Using TM in VASP, we search for the biaxial strain in the (001) plane that gives Ba2SnO4 (I4/mmm) an in-plane stress of 1.72 GPa, within 0.30 GPa. At settings other than -1.6, -0.8, +0.8 and +1.6 %, no runs could be done.

At −0.8 %, the first calculation gives −1.70 GPa. Up to this point the value was too low. It is known that more stretching needs more tensile stress, so the search moved to +1.6 % and obtained 3.03 GPa.

A linear estimate from the last two runs puts the target at about +0.94 %, so the next run is at +0.8 %, the nearest setting available. It gives 1.58 GPa. The result lies close enough to 1.72 GPa to count as a match, and the search stopped here.